### Target minimum optical phonon frequency among crystals of two elements

Target: a minimum optical phonon frequency of 256 cm⁻¹ ± 8 cm⁻¹, sought among 12 crystals of two elements. Each candidate is a separate rev-vdW-DF2 calculation in CP2K.

Earlier calculations give the following values of volume per atom for the candidates:

```
candidate           volume per atom (Å³)
BaGe2 (CdI2 type)                   28.6
SiO2 (I4/mcm)                       12.7
Ir3Pb (Cu3Au type)                  16.6
K3Bi (Fm-3m)                        40.6
SiS2 (Ibam)                         24.2
TaPd3 (Cu3Au type)                  15.4
Zr3C2 (P-3m1)                       15.5
YSn3 (Cu3Au type)                   26.9
LaH2 (fluorite)                     15.0
NiSb2 (Pnnm)                        22.1
SiGe3 (P-4m2)                       23.0
GeSe2 (CdI2 type)                   23.4
```

Among crystals of two elements, a larger volume per atom has mostly gone with a lower minimum optical phonon frequency in earlier results. The search used this as a guide.

YSn3 is calculated first and gives 71 cm⁻¹.

As the result falls short of the target, the next candidate has a smaller volume per atom. NiSb2 (22.1 Å³) yields 78 cm⁻¹.

With the result too low, the next choice is TaPd3, which has a smaller volume per atom (15.4 Å³). The calculation gives 106 cm⁻¹.

Too low. Moving to a smaller volume per atom, the search takes SiO2, at 12.7 Å³, which returns 256 cm⁻¹.

This crystal meets the target within the tolerance, and the search finished after four runs.